Among 10 crystals that contain phosphorus, we look for one with a mean nearest-neighbour distance of 2.595 Å ± 0.040 Å. Candidates are calculated one by one with PET-OMAD-S in UPET.

The mean atomic mass of each candidate is already known:

```
candidate	mean atomic mass (u)
AlIn2Bi2P (I-4m2)	117.59
BaBPF10 (P-62m)	28.39
AlPO4 (C222_1)	20.33
In4As3P (Amm2)	89.38
AlIn2BP4 (Cm)	48.92
B12BiSb2As3P6 (Pm)	41.37
Al3Ga2InP6 (Cm)	43.42
Al2AsP (Cm)	39.96
Nb6AlP (Pm-3)	76.92
Cd2PCl (R3m)	72.81
```

Earlier results for crystals that contain phosphorus show that those with a higher mean atomic mass mostly have a larger mean nearest-neighbour distance. This guides the choice.

The search starts with AlIn2Bi2P, which yields 2.668 Å. The result lies above the target. A crystal with a lower mean atomic mass comes next, In4As3P (89.38 u), and gives 2.594 Å. This crystal is the match, and the search concludes.